Using r2SCAN in VASP 6.6.1, I looked for the pressure at which the lattice parameter b of Ba3ZrTi2O9 (Pmm2) equals 11.985 Å to within 0.010 Å. I could only run the calculations at 0, 4, 8 and 16 GPa, so the answer has to come from those settings.

My first run, at 0 GPa, gives 12.100 Å. So far the value was too high. It is well established that pressure usually shortens the lattice parameters, so the next setting to try was 8 GPa, and it gave 11.957 Å. 0 GPa and 8 GPa lie on either side of the target, so 4 GPa is the natural next step. It gives 12.026 Å. The search finishes without a match. The target of 11.985 Å falls between the results for the neighbouring settings 4 GPa and 8 GPa, yet both miss it by more than the tolerance. I would pick 8 GPa, at 11.957 Å, as the closest, and a straight line between the two results crosses the target at roughly 6.4 GPa.